For Sr2ZrRuO6 (I4/m), the question is at which biaxial strain in the (001) plane the in-plane stress reaches -2.5 GPa, within 0.5 GPa. Calculations with MACE-MPA-0 in MACE answer it one run at a time. The calculations can only be carried out at a fixed set of settings, namely -2, -1, +1 and +2 %.

The first run, at -2 %, gives -5.3 GPa. It is known that more stretching needs more tensile stress. Because the result obtained so far is too low, the next run uses -1 %, and it yields -2.6 GPa. The value now falls within the accepted range around the target, so the search is complete after two runs.